We search for the pressure that brings the change in volume per atom of ZrTiS4 (P-4m2) to -5.1 % ± 0.6 %, using LDA in CP2K. The accessible settings are limited to 4, 8, 12 and 16 GPa.

A first calculation at 12 GPa returns -8.8 %. The value is below the target. To see the direction of change, the next run is at 16 GPa, which gives -10.9 %.

The last two runs, joined by a straight line, point to about 5.0 GPa. At 4 GPa, the nearest setting available, the result is -3.4 %. A straight line through the last two runs reaches the target at about 6.7 GPa. The nearest available setting is 8 GPa, which gives -6.3 %. Neither 4 GPa nor 8 GPa gives a result within the tolerance, although the target of -5.1 % lies between them and no setting exists in between. The best is 8 GPa, with -6.3 %. A straight line through both results meets the target at roughly 6.3 GPa.